The goal is a formation energy of −1.83 eV/atom, within 0.09 eV/atom, and the candidates are 13 crystals that contain zirconium. Calculations with MACE-MPA-0 in MACE 0.3.16 are done for one candidate at a time. The table below lists the mean nearest-neighbour distance of every candidate, taken from earlier calculations.

| candidate | structure | mean nearest-neighbour distance (Å) |
|---|---|---|
| ZrGe2 | Cmcm | 2.696 |
| ZrHfO4 | Pmmn | 2.074 |
| ZrWSn2S8 | C2/m | 2.506 |
| ZrTiSi2Ge2 | C2 | 2.656 |
| ZrCoSb | half-Heusler | 2.636 |
| ZrWSi2 | Pmc2_1 | 2.507 |
| Zr5Sb3As | P6_3/mcm | 2.855 |
| LuZrNO2 | Pmma | 2.092 |
| Zr2HfNb2N5 | R3m | 2.247 |
| ZrSn2Pb3O9 | Cmmm | 2.189 |
| Zr3CN2 | P6_322 | 2.322 |
| ZrGeO4 | P4/nbm | 1.881 |
| Zr2Si | I4/mcm | 2.768 |

The selection is guided by a trend seen in earlier results for crystals that contain zirconium: a larger mean nearest-neighbour distance mostly comes with a higher formation energy. We start with ZrGeO4, which gives −2.64 eV/atom. Since the value is too low, the next choice is LuZrNO2, with a larger mean nearest-neighbour distance of 2.092 Å. The result is −2.37 eV/atom. A straight line through the last two results puts the target at a mean nearest-neighbour distance of about 2.514 Å. Of the candidates left, ZrWSi2 comes nearest, at 2.507 Å, and it gives −0.37 eV/atom. From the last two results, a straight line reaches the target at a mean nearest-neighbour distance of roughly 2.204 Å. The remaining candidate closest to this is ZrSn2Pb3O9, at 2.189 Å, and it gives −1.86 eV/atom. With this result, the search for a crystal near −1.83 eV/atom is complete.